Finding a crystal with a set longitudinal speed of sound among crystals that contain silicon

Among 9 crystals that contain silicon, we looked for a longitudinal speed of sound of 5.66 km/s to within 0.06 km/s, calculating one candidate at a time with PBEsol in the unnamed code.

From earlier calculations we had the following values of mean nearest-neighbour distance for the candidates.

\begin{tabular}{lrr}
\hline
candidate & structure & mean nearest-neighbour distance (Å) \\
\hline
Zr2TiPtSi4 & Pm & 2.5316 \\
SiGe & P2\_1 & 2.4083 \\
Th2SiGeO8 & I-4m2 & 1.8122 \\
Mg2Zn2SiGeS8 & C2/m & 2.3558 \\
LuTaSi2O8 & I-4m2 & 1.7146 \\
Hf3Si3N8 & R3 & 1.8031 \\
HfMoSi & P3m1 & 2.5278 \\
Si3Ge11 & R3m & 2.4200 \\
Nb2CuSi2 & Immm & 2.4442 \\
\hline
\end{tabular}

Earlier results for crystals that contain silicon showed that those with a larger mean nearest-neighbour distance mostly have a lower longitudinal speed of sound. This guided the choice of candidates.

First calculated was Si3Ge11, with a longitudinal speed of sound of 5.51 km/s. The result fell short of the target, so we went to Mg2Zn2SiGeS8, whose mean nearest-neighbour distance of 2.3558 Å is smaller. It gave 5.75 km/s. A linear estimate gave about 2.3799 Å for the mean nearest-neighbour distance. The closest candidate left was SiGe, with 2.4083 Å, and it came out at 5.64 km/s. It was within the tolerance, so this crystal was the one sought and the search stopped.